Selecting films with (100) faces by their electron affinity

The aim was to find which of 12 films with (100) faces has an electron affinity of 3.77 eV, within 0.08 eV. Candidates were calculated one after another using WC in SIESTA. Before these calculations, the structures were relaxed with PBE, which is a different method.

Earlier calculations provide the band gap for every candidate. These values are given in the following table.

\begin{tabular}{lrrr}
\hline
candidate & crystal structure & film & band gap (eV) \\
\hline
Ga5Sb4As(100) & Imm2 & 8.7 Å & 0.7 \\
Ga4InAs5(100) & Imm2 & 8.3 Å & 1.1 \\
In5As2P3(100) & I-4m2 & 8.6 Å & 1.1 \\
PdSeS(100) & Pca2\_1 & 5.8 Å & 0.7 \\
Cd3Hg2Te4Se(100) & I-4m2 & 7.0 Å & 1.2 \\
YAlGaN3(100) & P2\_1 & 15.3 Å & 2.3 \\
Si2Ge2SnC(100) & Imm2 & 3.8 Å & 0.8 \\
ZrHfO4(100) & P2\_1 & 5.1 Å & 3.4 \\
ZrO2(100) & P4\_2/nmc & 5.4 Å & 2.6 \\
LaAlO3(100) & I4/mcm & 10.8 Å & 3.7 \\
Mg2SiSnN4(100) & I-4 & 4.7 Å & 0.7 \\
AlCuH4(100) & Cmmm & 5.9 Å & 0.6 \\
\hline
\end{tabular}

The search is guided by a trend seen in earlier results for films with (100) faces. In these, a larger band gap is mostly accompanied by a smaller electron affinity.

LaAlO3(100) was calculated first and gave an electron affinity of 2.44 eV. Since the value was below the target, we chose a crystal with a smaller band gap. The choice was YAlGaN3(100), at 2.3 eV, which gave 1.37 eV. With YAlGaN3(100), the result moved away from the target. This shows that the band gap is not the whole story. With the result below the target, we turned to Ga5Sb4As(100), whose band gap of 0.7 eV is smaller. It yielded 3.87 eV. A straight line through the last two results puts the target at a band gap of about 0.8 eV. Of the remaining candidates, Si2Ge2SnC(100) comes nearest, at 0.8 eV, and it gave 4.05 eV. Contrary to the rule of thumb, Si2Ge2SnC(100) moved the result away from the target. Factors other than the band gap must also play a part. With the result above the target, we turned to Ga4InAs5(100), whose band gap of 1.1 eV is larger. It yielded 3.78 eV. It is therefore the crystal that was looked for. The search required five runs.